### Dependence of the mean nearest-neighbour distance of AlCuO2 (R-3m) on share of Al replaced by Y

The share of Al replaced by Y at which the mean nearest-neighbour distance of AlCuO2 (R-3m) reaches 1.9072 Å, within 0.0030 Å, is sought by calculations with MACE-MPA-0 in MACE. Runs are restricted to 0, 33.3, 66.7 and 100 %.

The search is started at 0 %, where 1.8889 Å is obtained. The first run was made at one end of the available settings, and its value was too low. Only settings on one side remain, so 66.7 % was run next. It gave 1.9276 Å. A straight-line estimate through the last two points gives about 32 %. The nearest available setting is 33.3 %, and it yields 1.9064 Å. This lies within the tolerance of the target, and the search is stopped here.